# Crystals of space group I-4m2: selection by basal-plane lattice thermal conductivity at 300 K

The search covers 9 crystals of space group I-4m2, with the goal of a basal-plane lattice thermal conductivity at 300 K of 12.0 W/(m K) to within 1.0 W/(m K). Candidates are calculated one by one with PBEsol as implemented in VASP. Values of the Debye temperature for the candidates are known from earlier calculations and are collected below.

| candidate | elastic Debye temperature (K) |
|---|---|
| Mg2CdS3 | 283.22 |
| Cd3Te2Se | 166.02 |
| AlIn2As3 | 271.60 |
| Mg2Zn3SeS4 | 306.91 |
| NbGaO4 | 446.90 |
| AlIn2P3 | 342.66 |
| Al2GaP3 | 489.44 |
| AlIn2N3 | 467.56 |
| AlIn2Sb3 | 217.83 |

The choice is guided by earlier results for crystals of space group I-4m2, in which a higher Debye temperature was mostly accompanied by a higher basal-plane lattice thermal conductivity at 300 K. For the first candidate, Cd3Te2Se, the calculated basal-plane lattice thermal conductivity at 300 K is 4.6 W/(m K). Since the result is below the target, a crystal with a higher Debye temperature is chosen next. This is AlIn2Sb3, whose Debye temperature is 217.83 K, and its result is 11.2 W/(m K). Since this result is within the tolerance of the target value, the search among the candidates is complete.